Finding the biaxial strain in the (100) plane that gives NiPd2MoGe2 (P-4m2) a chosen density

This part searches for a value of the biaxial strain in the (100) plane that brings the density of NiPd2MoGe2 (P-4m2) to 9.656 g/cm³. Results within 0.004 g/cm³ count as a match. The method is r2SCAN, and the program is VASP. Results can be computed for -2.4, -1.6, -0.8 and 0 %, but not for any other setting.

At 0 %, the first run gives 9.567 g/cm³. So far the result is too low. Since stretching a crystal usually lowers its density, the next setting should be −0.8 %. The run with −0.8 % gives 9.596 g/cm³. Following a straight line through the last two points, the target lies near −2.46 %. The next run is therefore at −2.4 %. It gives 9.657 g/cm³. This value is close enough to 9.656 g/cm³. No further runs are needed.